Matching a wanted isotopically pure lattice thermal conductivity at 300 K within a set of crystals of space group I-4

Among 11 crystals of space group I-4, we look for one whose isotopically pure lattice thermal conductivity at 300 K is 40.75 W/(m K), to within 2.00 W/(m K). Each candidate is calculated separately with PET-MAD-S 1.6, using UPET 0.3.1.

For reference, we list the Debye temperature of each candidate. These values come from earlier calculations.

| candidate | elastic Debye temperature (K) |
|---|---|
| Al2HgTe4 | 184.8 |
| LiAlGeO4 | 479.2 |
| Al4GaSb5 | 261.8 |
| HfGe2SnO8 | 501.4 |
| YAl2InN4 | 508.4 |
| Tl2CuAgTe4 | 147.9 |
| ZrHfGe2O8 | 566.0 |
| Al2HgS4 | 285.2 |
| HgAl2Se4 | 228.1 |
| Al4GaN5 | 862.2 |
| ScAl2InN4 | 605.9 |

Among crystals of space group I-4, a higher Debye temperature has mostly gone together with a higher isotopically pure lattice thermal conductivity at 300 K in earlier results. This helps us decide which candidate to try next. Our starting candidate is Al2HgTe4. Its isotopically pure lattice thermal conductivity at 300 K turns out to be 2.00 W/(m K). The result is below the target. We therefore choose a candidate with a higher Debye temperature, namely LiAlGeO4 at 479.2 K, and obtain 12.28 W/(m K). This is too low, so we turn to a crystal with a higher Debye temperature: ScAl2InN4, whose Debye temperature is 605.9 K. It gives 37.08 W/(m K). We are below the target, and a crystal with a higher Debye temperature comes next: Al4GaN5, at 862.2 K. Its result is 101.66 W/(m K). So the search ends without a match. Taking the results so far together with the rule that guided the search, the crystal we want should have a Debye temperature between 605.9 K and 862.2 K, yet none of the candidates we have not tried falls in that range. The closest we came was ScAl2InN4, at 37.08 W/(m K).